This page records a search for the pressure at which the density of states near the Fermi level of Ag2I3 (R-3c) comes to 0.63 states/eV per atom, with a tolerance of 0.02 states/eV per atom. All runs use GFN1-xTB in tblite 0.8.0. Only the settings 0, 2, 4 and 8 GPa are available for runs.

We start at 0 GPa, which gives 1.02 states/eV per atom. The first setting tried sits at the edge of the range, and the result was too high. Only settings on one side are left to try. 2 GPa comes next and yields 0.92 states/eV per atom. The linear estimate based on the last two results is about 7.8 GPa, so the next run is at 8 GPa, the nearest available setting. It gives 0.64 states/eV per atom. The result lies within the tolerance, which ends the search after three runs.